### Finding the strain along [100] under uniaxial stress that gives KLaSiS4 (P2_1/m) a chosen volume per atom

The volume per atom of KLaSiS4 (P2_1/m) is to be brought to 25.08 Å³, within 0.01 Å³, by a suitable choice of strain along [100] under uniaxial stress. The calculations use PBEsol in VASP. Calculations can be run only at the settings -1.5, -1, -0.5 and 0 %, so the answer has to be taken from among these values.

The first run, at -1 %, gives 24.96 Å³. It is known that stretching a crystal usually gives it more volume. As the value obtained so far is too low, the search moves to 0 %, and the result there is 25.08 Å³. The target, 25.08 Å³, is reached within the tolerance, so the search ends.